### Search over biaxial strain in its plane for a chosen minimum direct gap of NbReS4 (single layer)

Runs with PBEsol in VASP 6.6.1 are used to find the biaxial strain in its plane at which NbReS4 (single layer) reaches a minimum direct gap of 1.622 eV. A deviation of up to 0.020 eV is accepted. Calculations are available only at 0, +1.2, +2.4 and +4.8 %.

Run 1 is at +2.4 % and gives 1.429 eV. This is below the target. A second point is needed to see the trend. At +4.8 % the value is 1.248 eV. By a straight line through the last two results, the target lies at about -0.2 %. Of the available settings, 0 % is nearest. It yields 1.610 eV. The target of 1.622 eV is reached within the tolerance. The search ends after three runs.